### Finding a target minimum direct gap within crystals of space group P3m1

The search covers 12 crystals of space group P3m1. Goal: a minimum direct gap of 3.81 eV, within 0.03 eV. Each candidate is run separately with vdW-DF in SIESTA 5.4.2. Geometries were taken from PBE+D3(BJ) relaxations done before these calculations.

The mean atomic mass is already known for every candidate:

| candidate | mean atomic mass (u) |
|---|---|
| LiScS2 | 29.0 |
| Ga3InSe3S | 74.1 |
| Ga2In2Se3S | 79.8 |
| WMoTe3Se | 123.6 |
| WMo3Se4S4 | 76.3 |
| ScAlO3 | 24.0 |
| ZrSnSeS3 | 64.2 |
| Ga3InTe2Se2 | 92.1 |
| WMo3Se5S3 | 80.2 |
| WMoTeSe3 | 107.4 |
| Ga4Se3S | 68.5 |
| W3MoSe4S4 | 91.0 |

In earlier results on crystals of space group P3m1, mean atomic masses and minimum direct gaps mostly move in opposite directions: a higher mean atomic mass, a smaller minimum direct gap. That guides the choice.

To begin, Ga3InTe2Se2 was calculated. It gives 0.42 eV. Too low. A crystal with a lower mean atomic mass comes next: ScAlO3, at 24.0 u. It gives 3.82 eV. That matches 3.81 eV within the tolerance, so this is the crystal.